**A crystal with a target formation energy among crystals that contain aluminium**

A formation energy of -3.206 eV/atom, within 0.100 eV/atom, is the target. The 11 candidates are crystals that contain aluminium, and each is calculated individually with PBE in VASP.

The table below lists the volume per atom for each candidate. The values come from earlier calculations.

```
candidate            volume per atom (Å³)
LaAlO3 (R-3c)                        11.1
Al2GaCo2Pt (Cmmm)                    12.9
Li3Al9CoSi5 (P-62m)                  16.1
Al4CoNiRu2 (R-3m)                    12.7
Al3Ru4Ge (Im-3m)                     13.6
La2Al3Ru (R-3m)                      21.0
MnAlCoMo (P-43m)                     12.7
La3TiAl2O9 (P4/mmm)                  11.6
AlNiCuIr (R3m)                       12.8
Al2SiO5 (Cmcm)                        9.5
AlIn7As8 (P-42m)                     28.8
```

The choice of candidates rests on earlier results for crystals that contain aluminium. In these, the formation energy is mostly higher where the volume per atom is larger.

The first calculation is for Al3Ru4Ge. It yields a formation energy of -0.573 eV/atom. Since the result lies above the target, a crystal with a smaller volume per atom is taken next: LaAlO3, at 11.1 Å³, which gives -3.318 eV/atom. A straight line through the last two points indicates a volume per atom of about 11.2 Å³, and La3TiAl2O9, whose volume per atom of 11.6 Å³ is the nearest among the rest, returns -3.255 eV/atom. The target was -3.206 eV/atom, and this result lies within the tolerance. This crystal is therefore the one that was sought.